We want to find which of 12 films that contain arsenic has a surface energy of 0.305 J/m², within 0.020 J/m². We calculate the surface energy for one candidate at a time with SevenNet-l3i5 in SevenNet.

Earlier calculations supply the mean nearest-neighbour distance for all candidates, and I list them here.

| candidate | crystal structure | film | mean nearest-neighbour distance (Å) |
|---|---|---|---|
| BaSrHgAs2(11-20) | P3m1 | 9.2 Å | 2.894 |
| Ga2InAsP2(010) | Cm | 4.0 Å | 2.381 |
| AlInSbAs(11-20) | R3m | 8.8 Å | 2.578 |
| In3AsP2(100) | I-4m2 | 6.4 Å | 2.586 |
| BaNi2AsP(100) | I4mm | 5.9 Å | 2.432 |
| Al3As2P(11-20) | P3m1 | 6.0 Å | 2.401 |
| In6SbAs3P2(10-10) | P31m | 12.9 Å | 2.623 |
| BaPd2As2(100) | I4/mmm | 6.7 Å | 2.702 |
| In2SbAs(11-20) | P3m1 | 6.8 Å | 2.717 |
| AlGaAg2As2I2(100) | C2 | 15.3 Å | 2.526 |
| Ga3InAs2P2(010) | Cm | 8.0 Å | 2.406 |
| CoAs(010) | Pnma | 7.0 Å | 2.313 |

For films that contain arsenic, earlier results link a larger mean nearest-neighbour distance to a lower surface energy in most cases, and this guides the choice. Our first calculation treats BaPd2As2(100) and gives a surface energy of 0.511 J/m². Because the result is too high, we move to a larger mean nearest-neighbour distance and choose BaSrHgAs2(11-20) (2.894 Å). Its result is 0.239 J/m². To raise the result, we look for a crystal with a smaller mean nearest-neighbour distance. In2SbAs(11-20), at 2.717 Å, gives 0.319 J/m². The result falls within the tolerance, so this is the crystal the search is after.